Using VASP with r2SCAN, we search for the share of Pb replaced by Ge at which the volume per atom of Au2Pb (I4_1/amd) comes to 21.2 Å³ within 0.1 Å³. The calculations are limited to a fixed set of settings, namely 0, 25, 50, 75 and 100 %.

A first calculation at 100 % yields 19.7 Å³. With the first run already at an end of the range and its value too low, there was just one direction left to go. Moving that way to 50 % gave 20.7 Å³. From a linear estimate based on the last two runs, the target lies at about 25 %. Running at 25 %, the nearest available setting, yields 21.2 Å³. That is within the tolerance, so the search stops here.